**A search of crystals of four elements for a given band gap**

This experiment searches 8 crystals of four elements for a band gap of 0.83 eV, allowing 0.04 eV either way. Each candidate is calculated separately with PW91+U, using VASP 6.6.1. All calculations start from structures that were relaxed earlier with PBE.

Known values of the mean atomic mass for the candidates are as follows.

```
candidate            mean atomic mass (u)
Sr2LaFeO6 (R-3)                      46.6
KGdIr2Se6 (P4/mmm)                  105.5
LaGd3Pt4Bi4 (P-43m)                 185.6
Ba2LaFeO6 (Fm-3m)                    56.5
Ca2LaFeO6 (R-3)                      37.1
La3GdPt4Bi4 (P-43m)                 182.5
KGdIr2S6 (P4/mmm)                    77.3
AlCuSiSe4 (I-4)                      62.1
```

A guide for the search comes from earlier results for crystals of four elements. Within this group, a higher mean atomic mass mostly goes with a smaller band gap. The first run is for Ba2LaFeO6 and gives 0.68 eV. Since the value is too low, the next crystal should have a lower mean atomic mass. The choice is Sr2LaFeO6, at 46.6 u, and it yields 0.84 eV. With this the search is complete. This crystal meets the target of 0.83 eV within the tolerance.